The aim here is to identify, among 16 crystals that contain strontium, a crystal whose elastic constant C12 equals 32.5 GPa within 3.0 GPa. Candidates are calculated one after another with SevenNet-l3i5 in SevenNet 0.13.0.

The table below lists the formation energy of each candidate, taken from earlier calculations.

| candidate | structure | formation energy (eV/atom) |
|---|---|---|
| Sr2AlBiO6 | P4/mmm | -2.16 |
| SrHfO3 | cubic perovskite | -3.37 |
| SrHfCu10 | P6/mmm | -0.03 |
| SrMg2N2 | P4mm | -0.62 |
| Sr3NbAlO7 | I4mm | -2.86 |
| BaSrTa2O6 | P4/mmm | -2.87 |
| Ba2Sr2P2O | I4/mmm | -1.57 |
| Ba2SrHf3O9 | P-3m1 | -3.38 |
| BaSrNF | R3m | -1.83 |
| BaSrHf2S6 | P-6m2 | -1.75 |
| Sr6SiGeO2 | P4/mmm | -1.36 |
| SrTi2PbO6 | Fm-3m | -2.72 |
| SrHfI2 | P-3m1 | -0.55 |
| SrCaCu2S4 | P4/mmm | -1.03 |
| Sr2SbCl | P4/mmm | -1.60 |
| BaSrTi2O6 | R3m | -3.11 |

In earlier results for crystals that contain strontium, the formation energy and the elastic constant C12 mostly move in opposite directions, those with a higher formation energy having a lower elastic constant C12. This serves as a guide to the choice.

1. The search begins with Sr2AlBiO6, whose elastic constant C12 is calculated to be 64.6 GPa.
2. This result is too high, so a crystal with a higher formation energy is taken next: SrCaCu2S4, with a formation energy of -1.03 eV/atom. It gives 61.6 GPa.
3. Since the value exceeds the target, the next candidate should have a higher formation energy. The choice falls on SrHfI2 (-0.55 eV/atom), which gives 34.4 GPa.

This identifies the crystal sought, and the search concludes after three runs.